Calculations with PBEsol in the unnamed plane-wave code were used to establish the share of Zn replaced by Hg at which MgZnO2 (P-4m2) attained a mean nearest-neighbour distance of 1.9908 Å, with a tolerance of 0.0040 Å. The grid of settings comprised 0, 33.3, 66.7 and 100 % only.

The search began at 66.7 %, where the value was 2.0177 Å.

As the first result lay above the target and its dependence on the setting was not yet known, the next run was made at 33.3 %. This gave 1.9922 Å.

This agreed with the target of 1.9908 Å within the tolerance, and no more runs were needed after two runs.